The aim was a band gap of 2.320 eV for HfSnCl8 (P2), with a tolerance of 0.007 eV, reached by varying the strain along [100] under uniaxial stress. All runs were done in CP2K 2026.2 at the PBE level. The crystal structures had been relaxed with PBE+D3(BJ) before these calculations. Runs were available for -4.5, -3, -1.5 and 0 %, and only for these.

A first run was made at −4.5 %. It gave 2.377 eV. The value from the first run was too high. That run had used an extreme setting, so all remaining settings lay on one side of it, and −1.5 % came next, giving 2.265 eV. From the last two runs, a linear estimate placed the target near −3.0 %. Since −3 % was the closest available setting, it was used, giving 2.321 eV. The result lay within the tolerance of the target, so no further runs were made.